The biaxial strain in the (0001) plane that gives SrCa2As2 (P-3m1) a chosen birefringence

At which biaxial strain in the (0001) plane does SrCa2As2 (P-3m1) have a birefringence of 0.085, to within 0.001? We address this with r2SCAN+D3(BJ)-ATM calculations in the unnamed plane-wave code. The set of possible settings was limited to -2.4, -1.2, 0, +1.2 and +2.4 %.

The first run, at 0 %, gives 0.081.

The value is too low. A single run cannot show the trend, so we also run at +1.2 %. That gives 0.087. The search ends without a match. The target of 0.085 lies between the results for 0 % and +1.2 %. Neither result is within the tolerance. The best available setting is +1.2 %, which gives 0.087. Linear interpolation places the target near +0.8 %.